# In-plane stress of ZnCd5Te6 (P31m) as a function of biaxial strain in the (0001) plane

At what biaxial strain in the (0001) plane does ZnCd5Te6 (P31m) have an in-plane stress of -1.147 GPa, within 0.200 GPa? Calculations with PBEsol in ABINIT 10.8.3 answer this. Of all possible settings, only -2, -1, +1 and +2 % are covered by calculations.

A first calculation at -1 % returns -0.790 GPa. Given that more stretching needs more tensile stress, and that the present result is too high, the search continues with -2 %. The value there is -1.621 GPa. The target of -1.147 GPa lies between the results for the neighbouring settings -2 % and -1 %, but neither result is within the tolerance. The closest is -1 %, with -0.790 GPa. A straight line between the two results reaches the target at about -1.4 %.